Calculations with GLLB-SC in GPAW were run one candidate at a time to find which of 12 crystals of space group Fm-3m had a band gap of 6.480 eV, within 0.200 eV. All structures used here had first been relaxed with r2SCAN.

Before the search, the mean atomic mass of every candidate was already known. The values are listed here.

```
candidate  mean atomic mass (u)
Ba2ZrGeO6                 53.45
Sr2ZrTiO6                 41.03
NaSbF6                    32.34
K2HfF6                    41.19
TiSnPb2O6                 67.70
Ba2ZrTiO6                 50.97
Cs2YAgCl6                 67.53
Sr2HfTiO6                 49.76
K2AgSbI6                 106.92
K3PCl6                    36.10
MgWPb2O6                  71.85
Ba2HfTiO6                 59.70
```

For crystals of space group Fm-3m, earlier results had shown that the mean atomic mass and the band gap mostly moved in opposite directions, with a higher mean atomic mass giving a smaller band gap. We relied on this when choosing. First, TiSnPb2O6 was calculated, giving a band gap of 4.498 eV. That was too low, so a crystal with a lower mean atomic mass came next: Ba2ZrGeO6, whose mean atomic mass was 53.45 u. It gave 6.346 eV. This was the crystal in question, found after two runs.